Here are 9 crystals of four elements. We want one whose formation energy comes to −1.783 eV/atom, within 0.070 eV/atom. Candidates are calculated one after another with PBEsol in Quantum ESPRESSO 7.5. Previous work has computed the mean nearest-neighbour distance for each candidate. The table collects these values.

| candidate | structure | mean nearest-neighbour distance (Å) |
|---|---|---|
| AlGa2InS6 | R3 | 2.403 |
| ZnCdSi2As4 | I-4 | 2.409 |
| CdCu2SiTe4 | I-42m | 2.584 |
| BaSrPb2O6 | Pmma | 2.250 |
| MnFeNi5Pt | P4/mmm | 2.474 |
| AlGaAu2S4 | I-4 | 2.324 |
| Ba2ZnB2O6 | R-3m | 1.701 |
| AlGaIn2As4 | Pm | 2.498 |
| Co2NiPt5Si8 | Cm | 2.316 |

In earlier results for crystals of four elements, those with a larger mean nearest-neighbour distance mostly had a higher formation energy. This rule shapes which candidate comes next.

We start with AlGa2InS6. The calculation gives −0.698 eV/atom. The result is too high. The next pick is BaSrPb2O6, with a smaller mean nearest-neighbour distance of 2.250 Å. It returns −1.794 eV/atom. This crystal matches −1.783 eV/atom closely enough. The search is over.